The target was an ionisation energy of 5.850 eV, within 0.050 eV, among 12 films that contain selenium. Each candidate was calculated separately with PBE in PySCF 2.15.1. The crystal structures had been relaxed beforehand with PBEsol. The band gap of each candidate was known from earlier calculations and is listed in the table below.

\begin{tabular}{lrrr}
\hline
candidate & crystal structure & film & band gap (eV) \\
\hline
Pb2SeS(100) & Pmn2\_1 & 8.6 Å & 1.01 \\
Sn3Te2Se(10-10) & P-3m1 & 7.6 Å & 0.37 \\
Bi2Se3(100) & Pnma & 17.5 Å & 0.97 \\
SnPbTeSe(11-20) & R3m & 8.7 Å & 0.77 \\
RuSe2(001) & Pa-3 & 5.9 Å & 0.48 \\
SnPb2TeSe2(100) & Imm2 & 8.7 Å & 0.52 \\
CdHgSeS(11-20) & – & 8 Å, Se at the surface & 1.45 \\
Pb3TeSe2(110) & I4/mmm & 6.2 Å & 0.99 \\
Cd2SeS(11-20) & – & 8 Å, Se at the surface & 1.94 \\
SnPbSe2(11-20) & R-3m & 8.5 Å & 0.82 \\
GeSnTeSe(110) & P4mm & 8.9 Å & 0.48 \\
ZnCdHgSe3(11-20) & P3m1 & 4.2 Å & 1.81 \\
\hline
\end{tabular}

Since earlier results for films that contain selenium had mostly paired a larger band gap with a higher ionisation energy, this relation was used to pick the next candidate.

The search started with CdHgSeS(11-20), for which the result was 5.626 eV. The value lay below the target. ZnCdHgSe3(11-20), with a larger band gap of 1.81 eV, was calculated next and gave 5.665 eV. Since the value was below the target, the search moved to a larger band gap with Cd2SeS(11-20), at 1.94 eV, which gave 5.879 eV. This crystal was the one sought, and no further candidates were examined.